# Searching crystals that contain sulfur for a target mean nearest-neighbour distance

We searched 16 crystals that contain sulfur for a mean nearest-neighbour distance of 2.4563 Å within 0.0200 Å, calculating one candidate at a time with PET-OMat-S in UPET.

The known mean atomic mass of each candidate:

| candidate | mean atomic mass (u) |
|---|---|
| FeNi2Bi3S8 (R-3m) | 75.48 |
| GaAgSeS (Cc) | 72.16 |
| Mg3Hg2Se3S2 (R3m) | 77.51 |
| Cd8Te3Se4S (P3m1) | 101.88 |
| Zn3Cd3TeS5 (P3m1) | 68.44 |
| Ga2S3 (I4_1md) | 47.13 |
| Nb2Mo2SeS5 (Pm) | 61.70 |
| Zn4CdTe2Se2S (Cm) | 81.91 |
| CoNi2Sn2S2 (C2/m) | 68.27 |
| InTlS2 (P6_3/mmc) | 95.83 |
| NiHS2 (Cmcm) | 30.96 |
| Mg3ZnS4 (R-3m) | 33.32 |
| Hg4SeS3 (Pm) | 122.19 |
| ZnIn2S4 (Ama2) | 60.47 |
| LiNbS3 (R-3) | 39.21 |
| MgHg3SeS3 (R3m) | 100.15 |

Among crystals that contain sulfur, a higher mean atomic mass has mostly gone with a larger mean nearest-neighbour distance in earlier results. The choice follows this.

First up is Hg4SeS3: 2.6090 Å. Too high. Next is Cd8Te3Se4S, with the lower mean atomic mass of 101.88 u, giving 2.7078 Å. With Cd8Te3Se4S, the value went the wrong way, which shows that the mean atomic mass is not the only factor. We go on. Since the value is too high, we pick Zn3Cd3TeS5 with its lower mean atomic mass (68.44 u) and obtain 2.4542 Å. The result is within tolerance, so this is the crystal sought, and the search ends after three runs.